The question addressed is which of 15 films with (001) faces that contain nitrogen has a density of states near the Fermi level of 0.332 states/eV per atom, within 0.020 states/eV per atom. The density of states near the Fermi level is calculated one candidate at a time with PBEsol in Quantum ESPRESSO 7.5.

Earlier calculations provide the mean nearest-neighbour distance of every candidate, as shown below.

```
candidate      crystal structure    film  mean nearest-neighbour distance (Å)
ZrHfN2(001)             I4_1/amd   6.8 Å                               2.1961
Hf2NbN3(001)                Immm  14.2 Å                               2.1874
HfTi4N5(001)                Immm  15.1 Å                               2.0649
Ti2N(001)               I4_1/amd   6.6 Å                               2.0335
Ti3Nb2N5(001)               Immm  22.8 Å                               2.0938
Zr2Ti3N5(001)               C2/m   9.8 Å                               2.0524
Ti4VN5(001)                 Immm   7.4 Å                               2.0024
Nb2CrCN2(001)               Immm   9.2 Å                               2.0672
HfNb2CN2(001)               Immm   9.4 Å                               2.1413
Zr2HfN3(001)              I4/mmm  13.6 Å                               2.2132
Hf2TiN3(001)                Immm   4.7 Å                               2.1429
ZrTi4N5(001)                Immm  15.2 Å                               2.0627
Hf3C2N(001)               I4/mmm  20.6 Å                               2.2419
Ti4VCN4(001)                Immm  22.3 Å                               2.0642
ScN(001)               rock salt  11.2 Å                               2.1845
```

Earlier results for films with (001) faces that contain nitrogen show that those with a larger mean nearest-neighbour distance mostly have a lower density of states near the Fermi level. This trend is used to guide the choice of candidates.

A first calculation was made for Hf2NbN3(001), giving 0.443 states/eV per atom. The last result lies above the target, which points to a crystal with a larger mean nearest-neighbour distance. Hf3C2N(001), at 2.2419 Å, produces 0.177 states/eV per atom. Drawing a straight line through the last two results gives a mean nearest-neighbour distance of about 2.2101 Å for the target. Among those left, Zr2HfN3(001) (2.2132 Å) is nearest, and it yielded 0.320 states/eV per atom. This is the crystal that was looked for, and no further candidates are examined. In total, three runs were required.